This search looks for a density of 6.82 g/cm³, within 0.30 g/cm³, among 11 crystals of four elements. Each candidate is calculated in turn, using MACE-MPA-0 in MACE 0.3.16. The mean atomic mass is already known for each candidate:

| candidate | structure | mean atomic mass (u) |
|---|---|---|
| CaTaNb2O6 | Amm2 | 50 |
| HgPbSeS | Pmm2 | 130 |
| SnPb3TeS3 | P4/mmm | 121 |
| CaLi4Se2I2 | P4/mmm | 53 |
| TaGaN2O | C2/m | 59 |
| La3ScAl4O12 | Im-3m | 38 |
| MgZn3Sn2O8 | R-3m | 42 |
| NbGaGeC | P3m1 | 62 |
| Sr2NbBiO6 | Amm2 | 57 |
| TiNbW2C4 | Pmm2 | 70 |
| TiTaWN3 | Pm | 76 |

The search relies on a rule for crystals of four elements. From earlier results, those with a higher mean atomic mass mostly show a higher density.

The first candidate is TiNbW2C4. Its density comes out as 10.81 g/cm³. Too high. We pick a candidate with a lower mean atomic mass, La3ScAl4O12 (38 u). The result is 5.89 g/cm³. A straight line through the last two results points to a mean atomic mass of about 44 u. So MgZn3Sn2O8, with 42 u, is next. This gives 5.85 g/cm³. Against the rule of thumb, MgZn3Sn2O8 moved away from the target. Other factors than mean atomic mass matter too. We go on. To bring the value up I chose CaTaNb2O6, with a higher mean atomic mass (50 u). It gives 6.56 g/cm³. This is the one that was looked for. The search stops after four runs.